The target is a density of 9.806 g/cm³ for NiPtSi2 (Pmc2_1), with a tolerance of 0.030 g/cm³, and the setting to be varied is the pressure. The calculations are done with r2SCAN in the unnamed code. It should be kept in mind that the runs are restricted to the settings 0, 5, 10 and 15 GPa.

The search begins at 0 GPa, where the result is 9.561 g/cm³. So far the value is too low. Since pressure raises the density, the next setting should lie on the side that corrects this, and 5 GPa was chosen. It gave 9.806 g/cm³. With this result the target of 9.806 g/cm³ is met within the tolerance, and the search ends.